The effective electron mass of crystals that contain scandium: a screening for a target value

The search covers 13 crystals that contain scandium. The target is an effective electron mass of 1.7 mₑ with a tolerance of 0.1 mₑ, and each candidate is calculated singly with PBEsol in the unnamed code.

Earlier calculations give the minimum direct gap of each candidate. The values are listed below.

| candidate | structure | minimum direct gap (eV) |
|---|---|---|
| La2ScInO6 | C2/m | 4.354 |
| ScAlGa2O6 | C2/m | 1.810 |
| La2ScInO6 | P2_1/c | 3.690 |
| ScInB2O6 | R-3 | 4.385 |
| Y2ScAlO6 | C2/m | 4.246 |
| Sc2ZrPbO6 | R32 | 2.360 |
| La2ScAlO6 | C2/m | 4.062 |
| ScAlIn2O6 | C2/m | 1.608 |
| ScAlO3 | R-3c | 3.999 |
| ScIn3C3 | P6_3/mmc | 0.435 |
| La2ScGaO6 | C2/m | 4.257 |
| ScGaB2O6 | R-3 | 4.613 |
| LuScB2O6 | R-3 | 4.488 |

Earlier results for crystals that contain scandium show that a larger minimum direct gap mostly goes with a larger effective electron mass. This trend guides the choice of candidates. First, ScIn3C3 is examined. Its effective electron mass is 0.1 mₑ. The result is below the target. Moving to a larger minimum direct gap leads to Y2ScAlO6, whose minimum direct gap is 4.246 eV. The calculation gives 0.9 mₑ. Since the result is too low, a candidate with a larger minimum direct gap is chosen. ScGaB2O6 has a minimum direct gap of 4.613 eV and gives 1.6 mₑ. It meets the target of 1.7 mₑ within the tolerance. The search ends after three runs.